### The mean nearest-neighbour distance of Al3SbAsP (P3m1) as a function of pressure, with a search for a target value

I look for the pressure at which the mean nearest-neighbour distance of Al3SbAsP (P3m1) comes to 2.45 Å, within 0.01 Å, using PBE in GPAW 26.7.0. The available settings are 0, 2, 4, 6 and 8 GPa, and I have no runs between them.

I start at 8 GPa, which gives 2.39 Å. Because pressure usually brings the atoms closer together and the current value is too low, the next setting to try is 6 GPa. It gives 2.41 Å. A linear estimate from the last two runs puts the target near 2.0 GPa, so I run at 2 GPa, the closest available setting. It gives 2.45 Å. It meets the target of 2.45 Å within the tolerance, so I made no further runs.